At which biaxial strain in the (0001) plane does the minimum direct gap of Sc3GaN4 (R-3m) come to 1.505 eV, within a tolerance of 0.020 eV? This is established through calculations with PBE using SIESTA. Results can be obtained at -3.6, -2.4, -1.2 and 0 %, and at no other settings.

At 0 %, the first run produces a value of 1.599 eV. At the limit of the range the value obtained was higher than required. The search therefore moves inward to -2.4 %, for which the calculation gives 1.385 eV. A straight line fitted to the last two values meets the target at approximately -1.1 %. The run at -1.2 %, the setting closest to this estimate, returns 1.496 eV. With this result the target of 1.505 eV is met within the tolerance, and the search is complete.

The runs described above are listed in the following table in the order in which they were carried out.

```
strain (%),minimum direct gap (eV)
0,1.599
-2.4,1.385
-1.2,1.496
```